Using the unnamed code with PBE, we calculate the mean nearest-neighbour distance of one candidate at a time until one of the 10 crystals that contain manganese comes within 0.04 Å of 2.67 Å. For every candidate we already know the mean atomic mass, as the following table shows.

| candidate | structure | mean atomic mass (u) |
|---|---|---|
| MnHgSe2 | R3m | 103.4 |
| Nb2MnFe | P4/mmm | 74.1 |
| Mn6Zn2BN | P4/mmm | 48.5 |
| MnFe4Co6Ni5 | Fmmm | 57.8 |
| V2MnCdO7 | C2 | 34.7 |
| Eu2MnCrSb4 | Imm2 | 112.2 |
| LaMn2Si2 | I4/mmm | 61.0 |
| BaMnBiAs | I4/mmm | 119.0 |
| Ba2MnMoO6 | I4/mmm | 52.2 |
| Mn7FeNi8 | Fmmm | 56.9 |

We can use what is known about crystals that contain manganese. In earlier results, those with a higher mean atomic mass mostly had a larger mean nearest-neighbour distance, and we choose the next candidate accordingly. We begin with LaMn2Si2, which gives 2.54 Å. Since we are below the target, we move to a higher mean atomic mass. The candidate is Nb2MnFe (74.1 u), and it gives 2.65 Å. So this crystal fits the target within the tolerance, and we stop here.